Which of the crystals that contain tellurium reaches the wanted minimum direct gap

Among 8 crystals that contain tellurium, the aim is to find a crystal with a minimum direct gap of 2.24 eV, within 0.06 eV. Each candidate is calculated in turn, using PBE in GPAW 26.7.0. These calculations start from structures relaxed in a preceding step with PBEsol. The mean atomic mass of every candidate is already known and is listed in the table below.

| candidate | structure | mean atomic mass (u) |
|---|---|---|
| Zn4TeSe3 | Cm | 78.3 |
| Pb2TeSe | P-4m2 | 155.2 |
| WTeO6 | R-3 | 50.9 |
| MgCd2Te3 | P3m1 | 105.3 |
| TiTe2O6 | P2_1/c | 44.3 |
| Mg4TeSe3 | Cm | 57.7 |
| Sr2CdTeO6 | C2/m | 51.1 |
| Ge3PbTe4 | Cm | 116.9 |

In earlier results for crystals that contain tellurium, crystals whose mean atomic mass is higher mostly have a minimum direct gap that is smaller, which serves as a guide for the selection.

Starting the search, Sr2CdTeO6 is calculated first and gives 1.88 eV. The result falls short of the target, so the search moves to TiTe2O6, whose mean atomic mass of 44.3 u is lower. It gives 3.03 eV. A straight line through the last two results puts the target at a mean atomic mass of about 49.0 u. Of the remaining candidates, WTeO6 comes closest with 50.9 u, and it gives 2.23 eV. The result matches the target of 2.24 eV within the tolerance, so the search stops with this crystal.